## Finding the biaxial strain in the (001) plane that gives Cu2Pt (C2/m) a target volume per atom

Which biaxial strain in the (001) plane gives Cu2Pt (C2/m) a volume per atom of 13.48 Å³, to within 0.02 Å³? Runs with PBE in VASP 6.6.1 settle the question. Only the settings 0, +1, +2 and +3 % are available for runs.

You start at +3 % and obtain 13.79 Å³.

So far the result is too high. We know that stretching a crystal usually gives it more volume. This tells us which side to search, and the next run uses +2 %, which gives 13.63 Å³.

A straight line through the two latest points meets the target at roughly +1.1 %. At +1 %, the nearest setting, the result is 13.49 Å³.

With this result the search is complete.